Goal: the pressure at which the band gap of LiF (rock salt) reaches 9.838 eV, within 0.030 eV. Calculations use PW91 in FLEUR. The input structures had been relaxed with PBEsol first. The available settings are 0, 1.5, 3, 4.5 and 6 GPa. No others can be run.

The search starts at 0 GPa, which gives 9.183 eV. An extreme setting was used for the first run. The value it gave was too low. The search can only move one way from there. 1.5 GPa came next. It gave 9.357 eV.

A straight line through the last two runs reaches the target at about 5.6 GPa. The nearest available setting is 6 GPa. It gives 9.846 eV. The target was 9.838 eV. This result is within the tolerance. No further runs are needed.